Looking among 11 crystals of the WC type for a Debye temperature of 565 K within 20 K. Debye temperature is calculated for one candidate at a time, with PBEsol in VASP. Volume per atom for each candidate, from earlier calculations:

```
candidate  volume per atom (Å³)
NbC                      11.335
WGe                      15.628
CuPt                     13.449
WC                       10.318
NbP                      15.573
HfSe                     18.745
MoC                      10.176
CrC                       8.048
VSe                      14.989
YTe                      28.335
TiN                       9.556
```

Earlier results for crystals of the WC type show that those with a larger volume per atom mostly have a lower Debye temperature. This guides the choice.

1. YTe first: 267 K.
2. The result is too low, so HfSe follows, its volume per atom smaller at 18.745 Å³. Result 340 K.
3. That is too low, so the next candidate has a smaller volume per atom: CuPt, with 13.449 Å³. It gives 320 K.
4. Contrary to the guide, CuPt is further off. Volume per atom alone does not set the result. Continuing. A smaller volume per atom is sought in the next candidate because the last result lies below the target. This leads to CrC, with 8.048 Å³, which gives 1039 K.
5. The last two results, joined by a straight line, reach the target at a volume per atom of approximately 11.609 Å³. The next candidate is therefore NbC (11.335 Å³), giving 552 K.

This is the crystal sought, found after five runs.